**Searching crystals that contain lithium for a target minimum direct gap**

Looking among 13 crystals that contain lithium for a minimum direct gap of 6.392 eV within 0.200 eV. Minimum direct gap is calculated for one candidate at a time, with HSE06 in VASP 6.6.1. Geometries come from an earlier relaxation with PBE. The candidates, with mean atomic mass as already known:

| candidate | mean atomic mass (u) |
|---|---|
| CsLiTe2 (P6_3/mmc) | 98.8 |
| KLiTe2 (P6_3/mmc) | 75.3 |
| LiNbS3 (R3c) | 39.2 |
| CaLi3MnAs3 (R-3) | 42.6 |
| Li2ZnO2 (P2_1/c) | 22.3 |
| RbLi2H3 (P-3m1) | 17.1 |
| Li2ScAlO4 (P-3m1) | 18.7 |
| LiInTe2 (R3m) | 94.2 |
| Li2NbBiO6 (R3) | 41.2 |
| CaLiAlF6 (P-31c) | 20.9 |
| Li3AgO3 (P4_2/mnm) | 25.2 |
| Li8SiGeO8 (Amm2) | 15.8 |
| Li2ZrN2 (P-3m1) | 26.6 |

Among crystals that contain lithium, a higher mean atomic mass has mostly gone with a smaller minimum direct gap in earlier results. The choice follows this. Start with Li2NbBiO6. Its minimum direct gap is 2.833 eV. The result is too low, so Li8SiGeO8 follows, its mean atomic mass lower at 15.8 u. Result 6.324 eV. It is within tolerance, so this is the crystal sought.